## Locating a required lattice thermal conductivity at 300 K among crystals of space group R3m

Problem: 13 crystals of space group R3m are candidates for a lattice thermal conductivity at 300 K of 4.0 W/(m K), within 1.0 W/(m K). We calculate them one by one with PBEsol in the unnamed code. Below, Debye temperature for each candidate, taken from earlier calculations.

```
candidate	elastic Debye temperature (K)
CuGeAsSe	269
Mg2Cd2TeS3	229
Zn5Cd2S7	302
In5As3P2	257
Ga2In5P7	320
Al5Sb3P2	341
AlGa4As2P3	397
Cd3Hg2Te5	149
Ga7Sb3As4	285
Hg5Te4Se	137
AlIn4As2P3	291
Zn5Te2Se3	250
AlGa3InAs5	312
```

Earlier results for crystals of space group R3m show that a higher Debye temperature mostly goes with a higher lattice thermal conductivity at 300 K. This guides the choice.

The search begins with Ga2In5P7, giving 26.4 W/(m K). To bring the value down, we choose a lower Debye temperature. Hg5Te4Se has 137 K and gives 1.4 W/(m K). The last two results, on a straight line, meet the target at a Debye temperature of about 156 K. Nearest among those left: Cd3Hg2Te5, 149 K, giving 2.1 W/(m K). Too low, so the next pick has a higher Debye temperature: Mg2Cd2TeS3, 229 K, giving 4.1 W/(m K). This is the crystal sought, found after four runs.